Target: mean nearest-neighbour distance of NbMnB4 (Pmmm) equal to 1.941 Å (tolerance 0.001 Å). Varied: strain along [010] under uniaxial stress. Method: MACE-MPA-0, MACE. Calculations are available only at -3, -1.5, 0, +1.5 and +3 %.

A first calculation at +3 % gives 1.945 Å. Value so far: too high. Physically, stretching a crystal usually moves its atoms apart. The search therefore moves to 0 %, with the result 1.938 Å. The last two runs, joined by a straight line, give an estimate of +1.3 %. At +1.5 %, the nearest setting available, the result is 1.942 Å. That lies within the tolerance, so no further runs are made.

All runs, in chronological order:

```
strain (%)	mean nearest-neighbour distance (Å)
3	1.945
0	1.938
1.5	1.942
```